# Screening of crystals of space group Immm that contain copper for a chosen Fermi velocity

Goal: a Fermi velocity of 11.04 ×10⁵ m/s (tolerance 0.30 ×10⁵ m/s) among 8 crystals of space group Immm that contain copper. Method: PBEsol in VASP, one candidate per run.

The table below gives the volume per atom of each candidate, taken from earlier calculations.

| candidate | volume per atom (Å³) |
|---|---|
| Cu2Ag | 13.191 |
| TaCu2 | 13.530 |
| AlCoCu2 | 11.531 |
| Cu2Ru | 12.203 |
| In2Cu | 19.921 |
| Cu2Rh | 12.236 |
| VCu2 | 11.839 |
| Cu2Pt | 12.719 |

Among crystals of space group Immm that contain copper, earlier results indicate that a larger volume per atom usually comes with a higher Fermi velocity. This tells me which candidate to try. My first calculation was for AlCoCu2. It gave 3.41 ×10⁵ m/s. To bring the value up, I picked In2Cu, with a larger volume per atom (19.921 Å³), and got 11.73 ×10⁵ m/s. The result is above the target. Next came TaCu2, with a smaller volume per atom of 13.530 Å³, which gave 5.13 ×10⁵ m/s. After three runs, I am ending the search without a match. Based on the results so far and the rule guiding the search, the crystal I am looking for should have a volume per atom between 13.530 Å³ and 19.921 Å³, but none of the untried candidates falls in that range. The closest result was that of In2Cu, with 11.73 ×10⁵ m/s.